Which biaxial strain in the (001) plane gives the wanted strain normal to the plane for RbBa4Sb3O (I4/mcm)

The question was which biaxial strain in the (001) plane brings the strain normal to the plane of RbBa4Sb3O (I4/mcm) to -0.90 %, give or take 0.20 %. I answered it with SevenNet-0 runs in SevenNet. The calculations can only be done at -2, -1, +1 and +2 %, so those are the values to pick from.

First I tried -2 %. The result was 1.53 %. So far the value is too high. Since a crystal that is stretched in a plane usually gets thinner across it, the next setting should be +1 %. It gives -0.86 %. This lies within the tolerance of the target. The search took two runs.